Question: at what pressure does the lattice parameter a of HfSnS4 (Cmmm) reach 8.468 Å, within 0.004 Å? I answered this with PET-MAD-S 1.6 calculations in UPET. Only 0, 0.5, 1 and 1.5 GPa can be run, and nothing in between.

A first run at 0 GPa yields 8.512 Å. The last value is too high, and pressure usually shortens the lattice parameters. The next setting is therefore 1 GPa, with a result of 8.476 Å.

Continuing in the same direction to 1.5 GPa gives 8.458 Å. Result: no match. The neighbouring settings 1 GPa and 1.5 GPa straddle 8.468 Å, and neither is within the tolerance. 1 GPa is nearest, at 8.476 Å, and a linear estimate between them places the target at about 1.22 GPa.